### Looking through crystals of space group C2/m for a suitable bulk modulus

The question here is which of 13 crystals of space group C2/m has a bulk modulus of 37 GPa, within 6 GPa. The bulk modulus is calculated one candidate at a time with MACE-MPA-0 in MACE 0.3.16.

For each candidate, the volume per atom has been calculated before, and the values are given in the table below.

| candidate | volume per atom (Å³) |
|---|---|
| AlGa4N5 | 9.451 |
| ZrHfNb2O8 | 12.676 |
| Sr2HfRuO6 | 13.270 |
| ZrHf2TiO2 | 14.919 |
| Hf5NbN6 | 11.571 |
| Pt6Si3Ge | 15.585 |
| MoP2 | 14.808 |
| Ni12PdPt2 | 12.106 |
| Y2Sc3N5 | 12.890 |
| WMoSi4 | 13.534 |
| CoIr | 12.909 |
| K2LaLuS4 | 27.227 |
| RuSnPb2O6 | 13.402 |

Among crystals of space group C2/m, the bulk modulus has mostly been found to decrease as the volume per atom becomes larger in earlier results, so this helped decide which candidate to try next.

1. The search starts with ZrHf2TiO2, which gives 174 GPa.
2. The result lies above the target, so K2LaLuS4 is tried next, as its volume per atom is larger (27.227 Å³). It gives 39 GPa.

The result is within the tolerance, which means this crystal is the answer, found after two runs.